Goal of this workflow: among 12 crystals of space group R-3m, find one whose minimum direct gap is within 0.10 eV of 6.94 eV. The candidates are calculated one at a time in SIESTA at the PBE level. The geometries going into these calculations come from a prior relaxation with PBEsol.

We already have the mean atomic mass of all candidates. Here it is:

| candidate | mean atomic mass (u) |
|---|---|
| ZrTiO4 | 33.85 |
| Si3Ge3N8 | 29.59 |
| TlBiS2 | 119.37 |
| Na3Li2F5 | 17.78 |
| SiGe5N8 | 35.95 |
| Y2AlIn2N5 | 50.45 |
| HfTi3O8 | 37.51 |
| HfGeO4 | 52.52 |
| ScAl2InN4 | 33.72 |
| MgZnO2 | 30.42 |
| Zr2Hf3O10 | 58.53 |
| Mn2TeSe | 79.11 |

Among crystals of space group R-3m, a higher mean atomic mass has mostly gone with a smaller minimum direct gap in earlier results, and the search uses this to choose candidates.

1. For Zr2Hf3O10, the first candidate, we get 3.69 eV.
2. Too low, so we pick a candidate with a lower mean atomic mass. Na3Li2F5 has 17.78 u and gives 6.94 eV.

The result lies within the tolerance, which makes this crystal the answer.